Calculations with LDA in GPAW 26.7.0 are used to find out which biaxial strain in the (0001) plane brings the mean nearest-neighbour distance of PtS2 (CdI2 type) to 2.380 Å, to within 0.001 Å. It should be kept in mind that runs are possible only at -1.6, -0.8, 0, +0.8 and +1.6 %.

The search starts at 0 %, where the result is 2.373 Å. Because stretching a crystal usually moves its atoms apart, and the value at this point is too low, it makes sense to move to +1.6 %. This run gave 2.386 Å. A linear estimate from the last two runs gives about +0.86 %. The next run is therefore made at +0.8 %, the nearest available setting, and gives 2.379 Å. This meets the target of 2.380 Å within the tolerance, and the search ends.